Finding the strain along [001] under uniaxial stress at which the band gap of SiO2 (rutile) is 7.56 eV, within 0.04 eV, took several HSE06@PBE calculations in GPAW, which I describe below. For the structures, I took the ones previously relaxed with PBE. The settings open to us are -3, -1.5, 0, +1.5 and +3 %, and no other values can be run.

The first setting was 0 %, with a result of 7.16 eV. It was too low, and without a second point I had no idea which way to go, so I ran -1.5 % as well, giving 7.36 eV. A linear estimate from the last two runs gives roughly -3.0 %, and since -3 % is the nearest available setting, I ran that and obtained 7.56 eV. Since this lies within the tolerance, the search was complete after three runs.